We search 13 crystals that contain iron for a mean nearest-neighbour distance of 1.84 Å, within 0.03 Å. Candidates are calculated one by one with LDA in GPAW 26.7.0.

We already have the mean atomic mass for all candidates. The table lists it.

```
candidate	mean atomic mass (u)
TiNbMn2Fe2 (Cmc2_1)	60.4
BaCaFeH6 (F-43m)	26.6
VFe (CsCl type)	53.4
SrCaFe4As4 (Cmmm)	65.1
AlFe3 (Cu3Au type)	48.6
FeSi (P2_13)	42.0
FeNi3 (Cu3Au type)	58.0
Zr2Fe3Ge (P6_3/mmc)	70.4
Ca2FeH6 (Fm-3m)	15.8
FeCu3 (Cu3Au type)	61.6
FeP2 (Pnnm)	39.3
FeNi3Pt4 (P-4m2)	126.5
FeCo (CsCl type)	57.4
```

Among crystals that contain iron, those with a higher mean atomic mass mostly have a larger mean nearest-neighbour distance, according to earlier results. The search follows this.

First comes FeCo, with a result of 2.40 Å. We need to come down, so we choose Ca2FeH6, whose mean atomic mass is lower, at 15.8 u. This gives 1.77 Å. Assuming a straight line through the last two results, the target lies at a mean atomic mass of about 20.4 u. We pick BaCaFeH6, whose mean atomic mass of 26.6 u is closest, and get 1.82 Å. BaCaFeH6 gives 1.82 Å and so meets the target. That took three runs.